A search over biaxial strain in the (0001) plane for a target band gap of Sc4Al3N7 (R-3m)

The question here is which biaxial strain in the (0001) plane gives Sc4Al3N7 (R-3m) a band gap of 0.377 eV, within 0.009 eV. We calculate the band gap with PBEsol, using VASP. Only the settings -4.5, -3, -1.5 and 0 % are open to us for calculations.

The first run, at 0 %, gives 0.406 eV. I start at one end of the range, and the result is too high. This leaves settings on one side only. With -1.5 %, the value becomes 0.403 eV.

We are moving the right way but have not yet reached the target, so we continue to -4.5 % and obtain 0.147 eV. Because one result at -4.5 % and one at -1.5 % enclose the target, we place the next run at -3 %, between them, which gives 0.358 eV. Settings -3 % and -1.5 % sit next to each other, and their results enclose 0.377 eV. Neither one is close enough, so the search ends without a match. The nearest result comes from -3 % (0.358 eV). Interpolating linearly between them gives about -2.4 %.